Using PBE+D3(BJ) in VASP, we seek the strain along [010] under uniaxial stress for which the uniaxial stress of Ga4In4Se7S (Pm) comes to -0.858 GPa, allowing a tolerance of 0.200 GPa. Only the settings -2.4, -1.2, +1.2 and +2.4 % were available for the calculations, and any answer must be drawn from them.

A first calculation at +1.2 % gives 0.776 GPa. The value so far was too high. Because more stretching needs more tensile stress, the next run used -2.4 %, which gave -1.737 GPa. From the last two runs, a linear estimate puts the target at roughly -1.1 %. At -1.2 %, the closest setting available, the result is -0.841 GPa. The result falls within the tolerance, which ends the search after three runs.

The table below lists every run described above, in the order in which it was made.

| strain (%) | uniaxial stress (GPa) |
|---|---|
| 1.2 | 0.776 |
| -2.4 | -1.737 |
| -1.2 | -0.841 |